I looked for the biaxial strain in the (001) plane at which GaIn3P4 (Cm) has a mean nearest-neighbour distance of 2.4923 Å, within 0.0010 Å. The runs used PBE in VASP. The calculations can only be done at -1.5, -0.75, 0, +0.75 and +1.5 %, so those are the values to pick from.

The first run, at 0 %, gave 2.4848 Å.

So far the value is too low. Since stretching a crystal usually moves its atoms apart, the next setting should be +0.75 %. It gives 2.4916 Å. This lies within the tolerance of the target. The search took two runs.